**Search among crystals of space group P-6m2 for a crystal with a given elastic constant C11**

We search 10 crystals of space group P-6m2 for an elastic constant C11 of 237.51 GPa, within 8.00 GPa, with one MACE-MPA-0 calculation in MACE per candidate. From earlier calculations, the candidates have the following volumes per atom.

```
candidate  volume per atom (Å³)
CaCdAsI                    34.5
CaCdAsCl                   29.0
Mn4AlGaC2                  10.9
HfTaNb2C4                  13.4
ScTi6Nb                    17.9
Y2CrCoO6                   12.7
Sr2Au2AsP                  24.4
LuSc2AlO6                  12.2
Ca3ZnO4                    15.6
CaCdAsBr                   31.2
```

Since earlier results for crystals of space group P-6m2 show that a larger volume per atom mostly goes with a lower elastic constant C11, the choice follows this trend.

1. We start with Mn4AlGaC2, whose elastic constant C11 comes out as 254.09 GPa.
2. Too high. The next candidate has a larger volume per atom: LuSc2AlO6, at 12.2 Å³, gives 247.88 GPa.
3. This is too high, so a crystal with a larger volume per atom follows: Y2CrCoO6 (12.7 Å³), which gives 201.81 GPa.

After three runs, the search (target: 237.51 GPa) ended without a match. The results and the guiding rule point to a volume per atom between 12.2 Å³ and 12.7 Å³, yet no remaining candidate lies in that interval. The closest result was 247.88 GPa, for LuSc2AlO6.